Finding the biaxial strain in the (0001) plane that gives Sc2AlInN4 (R-3m) a chosen minimum direct gap

Question: at which biaxial strain in the (0001) plane does the minimum direct gap of Sc2AlInN4 (R-3m) reach 1.89 eV, within 0.01 eV? Calculations with LDA (VWN) in FLEUR answer it. Relaxation of the structures was done first, with PBEsol. The accessible settings are limited to -1.2, 0, +1.2 and +2.4 %.

At 0 % the first run gives 1.99 eV. Too high. With one run the direction is unknown, so a second run is made at +2.4 %. It gives 2.18 eV. A straight line through the last two runs reaches the target at about -1.3 %. The nearest available setting is -1.2 %, which gives 1.89 eV. This matches the target of 1.89 eV within the tolerance, so the search ends after three runs.